# Locating the strain along [11-20] under uniaxial stress that sets the uniaxial stress of ScCuTe2 (P3m1)

The aim was to find the strain along [11-20] under uniaxial stress that brings the uniaxial stress of ScCuTe2 (P3m1) to -0.849 GPa, within 0.100 GPa. The calculations used PET-OMat-S+D3(BJ) in UPET. Calculations are available only at -2, -1, +1 and +2 %.

We started at -2 % and obtained -1.244 GPa. So far the result is too low. It is known that more stretching needs more tensile stress. The search therefore moves to +1 %. There the value is 0.589 GPa. A linear estimate from the last two runs places the target near -1.4 %. We used the nearest available setting, -1 %, and obtained -0.621 GPa. No available setting meets the tolerance. The results for -2 % and -1 %, two adjacent settings, lie on either side of -0.849 GPa. The better of these is -1 %, giving -0.621 GPa. Interpolating linearly between them, the target would be reached at about -1.4 %.